### Selecting among crystals that contain sulfur by band gap

The search covers 11 crystals that contain sulfur and stops at one whose band gap is 3.365 eV, within 0.100 eV. Calculations use MS2 in GPAW 26.7.0, one candidate per run. The table below gives the known mean atomic mass for every candidate.

| candidate | structure | mean atomic mass (u) |
|---|---|---|
| Li2ScAsS4 | C2/m | 33 |
| NbS | WC type | 62 |
| ZnS | zinc blende | 49 |
| GeS | rock salt | 52 |
| LiAgS | half-Heusler | 49 |
| CdZnS2 | P-4m2 | 60 |
| BeCdSeS | R3m | 58 |
| CeS | rock salt | 86 |
| MgS | rock salt | 28 |
| AuSbS2 | P3m1 | 96 |
| CdSnS2 | P-4m2 | 74 |

In crystals that contain sulfur, the band gap is mostly smaller when the mean atomic mass is higher, as earlier results show. The search uses this trend to pick candidates. The search starts with ZnS, which gives 2.483 eV. The result lies below the target. Next is Li2ScAsS4, whose mean atomic mass of 33 u is lower, and the calculation gives 1.869 eV. Against expectation, Li2ScAsS4 moves the result away from the target. Since mean atomic mass does not account for everything, the search proceeds. Since the value is below the target, a crystal with a lower mean atomic mass is chosen next. This is MgS, at 28 u, and it gives 3.419 eV. The value meets the target 3.365 eV within the tolerance, so this crystal is the result of the search.